Using PET-OMAD-S in UPET, we calculate the elastic constant C44 of 13 crystals that contain arsenic one by one until we find an elastic constant C44 of 52.26 GPa within 2.00 GPa. The table below lists the mean nearest-neighbour distance for each candidate, taken from earlier calculations.

| candidate | mean nearest-neighbour distance (Å) |
|---|---|
| Al2GaBiAs2 (P3m1) | 2.50 |
| Ga4As3P (P-43m) | 2.40 |
| AlGa2Sb2As (P3m1) | 2.55 |
| PdPtSbAs (P3m1) | 2.66 |
| Al4Sb3As (P3m1) | 2.59 |
| In4SbAs3 (P3m1) | 2.66 |
| Al5AsP4 (I-4) | 2.38 |
| Zn4InAs3 (P4/mmm) | 2.63 |
| BaAgAs (P6_3/mmc) | 2.91 |
| CdSiAs2 (I-42d) | 2.43 |
| Ga5AsP4 (I-4m2) | 2.37 |
| AlGa2InAs4 (P-4m2) | 2.48 |
| CsLuScAsC (P4mm) | 2.59 |

For crystals that contain arsenic, earlier results suggest a simple rule: a larger mean nearest-neighbour distance usually means a lower elastic constant C44. We let this rule steer the search.

1. Our first candidate, Al2GaBiAs2, gives 24.61 GPa.
2. With the value too low, the next choice is Ga5AsP4, which has a smaller mean nearest-neighbour distance of 2.37 Å and gives 57.01 GPa.
3. Fitting a straight line to the last two results points to a mean nearest-neighbour distance of about 2.39 Å. The nearest candidate left is Ga4As3P with 2.40 Å, and we find 50.97 GPa.

This crystal matches the target of 52.26 GPa, and the search ends after three runs.